Question: which of 11 crystals that contain tantalum has a degree of spin polarisation near the Fermi level of 61.11 %, within 4.00 %? The degree of spin polarisation near the Fermi level is calculated for one candidate at a time, with r2SCAN in the unnamed plane-wave code. Relaxation of the structures was done separately, with PBE, before the runs listed here. For each candidate the table gives the mean atomic mass, which is known beforehand.

| candidate | mean atomic mass (u) |
|---|---|
| TaCo3Rh3W (P-4m2) | 106.3 |
| TaCrMoC3 (P3m1) | 60.8 |
| TiTaO4 (I-4m2) | 48.8 |
| TaMn (Cmmm) | 117.9 |
| Ca2TaRuO6 (I4/m) | 45.8 |
| TiTaO4 (P-4m2) | 48.8 |
| TaCo3Ir3Mo (Pm) | 128.8 |
| TaMoO4 (Cmmm) | 56.8 |
| TaVO4 (Cmmm) | 49.3 |
| TaVSe5 (I4mm) | 89.5 |
| TiTaO4 (Cmmm) | 48.8 |

Guide for the choice: in earlier results for crystals that contain tantalum, a higher mean atomic mass mostly comes with a lower degree of spin polarisation near the Fermi level.

1. Beginning with TaCo3Ir3Mo gives 5.24 %.
2. To bring the value up, TaVSe5 is chosen (mean atomic mass 89.5 u, lower). Result: 61.13 %.

Match found. The search ends with this crystal.